Which of 12 crystals that contain carbon has an elastic constant C33 of 368 GPa, within 6 GPa? The elastic constant C33 is calculated with PET-OMAD-S in UPET, one candidate at a time.

From previous calculations, the formation energy of every candidate is known. The table lists them.

| candidate | structure | formation energy (eV/atom) |
|---|---|---|
| Si2C | P-3m1 | 1.021 |
| ScTiCN | R3m | -1.388 |
| NbPbC2 | P-3m1 | 0.770 |
| NbWSiC | R3m | -0.241 |
| TiTaVC2 | R3m | -0.657 |
| Hf3Nb2CN4 | R-3m | -1.546 |
| ZrTa2MoC2 | P3m1 | -0.533 |
| MoSiC2 | P-4m2 | 0.249 |
| TaNb3Si2C6 | P3m1 | 0.045 |
| Zr2HfCN2 | P3m1 | -1.681 |
| Sc2GaC2 | I4/mmm | -0.439 |
| Nb2SiC | P4/mmm | -0.076 |

Among crystals that contain carbon, a higher formation energy has mostly gone with a lower elastic constant C33 in earlier results. That is used here to pick candidates. Candidate one is NbPbC2, and it gives 271 GPa. That is too low, so a crystal with a lower formation energy is next: TiTaVC2, whose formation energy is -0.657 eV/atom. It gives 372 GPa. This crystal meets the target, so the search is done.